Among 13 films with (100) faces, one with a minimum direct gap of 1.52 eV (tolerance 0.09 eV) is wanted. Candidates are calculated singly with PBEsol in VASP. Previous calculations provide the mean nearest-neighbour distance of every candidate, as listed below.

| candidate | crystal structure | film | mean nearest-neighbour distance (Å) |
|---|---|---|---|
| SrZnAsF(100) | P4/nmm | 6.1 Å | 2.41 |
| Mg4ZnO5(100) | C2/m | 12.9 Å | 2.00 |
| SnSiO4(100) | I-4 | 10.5 Å | 1.70 |
| InAlN2(100) | Pmn2_1 | 9.9 Å | 1.92 |
| CdHgS2(100) | Pmn2_1 | 8.3 Å | 2.48 |
| GaCu2BS4(100) | I-4 | 12.7 Å | 2.03 |
| Bi2Se2O(100) | P4/nmm | 8.1 Å | 2.47 |
| KCdSb(100) | P4/nmm | 19.2 Å | 3.09 |
| TiO2(100) | P4_2/mnm | 13.8 Å | 1.87 |
| GaInTeS(100) | Pmn2_1 | 4.1 Å | 2.57 |
| BSbO4(100) | I-4 | 7.2 Å | 1.53 |
| CsAuO(100) | Cmcm | 8.7 Å | 2.32 |
| SnO2(100) | Pbcn | 7.1 Å | 2.01 |

Among films with (100) faces, a larger mean nearest-neighbour distance has mostly gone with a smaller minimum direct gap in earlier results. The search uses this to pick candidates.

First, KCdSb(100) is calculated, giving a minimum direct gap of 0.27 eV. The value falls short. SrZnAsF(100), with a smaller mean nearest-neighbour distance of 2.41 Å, is tried next and gives 0.72 eV. The result is below the target. We move to a smaller mean nearest-neighbour distance and try SnO2(100) (2.01 Å), which gives 1.46 eV. This crystal matches the target of 1.52 eV, and the search ends after three runs.